Finding the pressure that gives Na2GeO3 (Cmc2_1) a chosen density

The question here is at which pressure the density of Na2GeO3 (Cmc2_1) reaches 4.67 g/cm³, within 0.07 g/cm³. I answered it with r2SCAN calculations in VASP 6.6.1. Runs are possible only at the following settings: 0, 5, 10, 15 and 20 GPa.

The first calculation is at 0 GPa. The result is 3.37 g/cm³.

So far the result is too low. Since pressure raises the density, the next setting should be 5 GPa. The run with 5 GPa gives 3.61 g/cm³.

The value moved toward the target, but it did not reach it. So I went further, to 10 GPa. The result is 3.81 g/cm³.

The last step was in the right direction. More of the same change is needed. The run at 15 GPa gives 4.00 g/cm³.

The last step went the right way but not far enough. The next run is therefore at 20 GPa, further on. It gives 4.69 g/cm³.

This is within the tolerance. The search is complete.